Target: a mean nearest-neighbour distance of 2.149 Å for MnPS3 (single layer), within 0.001 Å. Variable: biaxial strain in its plane. Method: PET-OMat-S in UPET 0.3.1. Runs are available only at -1.5, -0.75, 0, +0.75 and +1.5 %.

The search begins at 0 %, with a result of 2.158 Å.

The result so far is too high, and stretching a crystal usually moves its atoms apart. This points to -0.75 %, which gives 2.154 Å.

From a straight line through the two latest results, the target is expected near -1.69 %. At -1.5 %, the nearest setting available, the result is 2.149 Å.

This is within tolerance. The search ends.